This search targets an effective hole mass of 0.356 mₑ (within 0.050 mₑ) among 10 crystals of space group Imm2. I calculate candidates one by one with PBEsol in VASP. Earlier calculations give the band gap for each candidate, as summarised below.

| candidate | band gap (eV) |
|---|---|
| Al2GaIn2Sb5 | 0.31 |
| BaZrAl2O6 | 3.26 |
| Al2GaIn2As5 | 0.51 |
| Mg4Cd4TeSe3S4 | 1.19 |
| AlGa2SbP2 | 0.69 |
| Cd2SiH2O5 | 2.21 |
| Ga5SbAs2P2 | 0.43 |
| Cd3SeS2 | 0.76 |
| MgCd4Te3Se2 | 0.77 |
| Al2GaIn2P5 | 1.41 |

Earlier results for crystals of space group Imm2 show that those with a larger band gap mostly have a larger effective hole mass. I use this trend to guide the choice of the next candidate.

I begin with Al2GaIn2Sb5 and find an effective hole mass of 0.059 mₑ.

Too low. A crystal with a larger band gap comes next, namely AlGa2SbP2 at 0.69 eV, which gives 0.185 mₑ.

The last two results, joined by a straight line, place the target at a band gap of roughly 1.21 eV. I take Mg4Cd4TeSe3S4, whose band gap of 1.19 eV is closest, and obtain 0.386 mₑ.

This crystal matches the target of 0.356 mₑ within the tolerance, so it is the one I was looking for. The search took three runs.